The aim is to find which of 16 crystals of three elements has a formation energy of -2.1849 eV/atom, within 0.1000 eV/atom, calculating one candidate at a time with SevenNet-l3i5 in SevenNet. Each candidate's mean nearest-neighbour distance, taken from earlier calculations, appears in the following table.

| candidate | structure | mean nearest-neighbour distance (Å) |
|---|---|---|
| LuPd2Sn | Heusler | 2.910 |
| TaBO4 | I4_1/amd | 1.576 |
| Co4SiGe3 | Cm | 2.376 |
| SrTiO3 | Amm2 | 2.063 |
| MnZn2Cu | P4/mmm | 2.636 |
| ScPtSb | half-Heusler | 2.769 |
| SnSiO4 | Cmmm | 1.849 |
| SiGeO4 | P321 | 1.673 |
| LaGaO3 | I4/mcm | 2.091 |
| CsGaS2 | C2/c | 2.662 |
| YNbO4 | Cmmm | 2.051 |
| Si8Ge3Sn | P3m1 | 2.414 |
| Ta3Si2Ge4 | C222 | 2.620 |
| Fe3Co10Pt | P3m1 | 2.438 |
| Ca3SiO5 | R3m | 1.971 |
| Si3CO8 | P3 | 1.519 |

Earlier results for crystals of three elements show that those with a larger mean nearest-neighbour distance mostly have a higher formation energy. This guides the choice among the candidates. Starting with Fe3Co10Pt, the calculation gives 0.0791 eV/atom. Since the result is too high, TaBO4 is chosen next for its smaller mean nearest-neighbour distance of 1.576 Å, and it gives -2.6781 eV/atom. Joining the last two results by a straight line gives a mean nearest-neighbour distance of about 1.730 Å. SiGeO4, with 1.673 Å, is nearest among those left and yields -2.1867 eV/atom. This crystal is the one that was looked for, and the search ends here.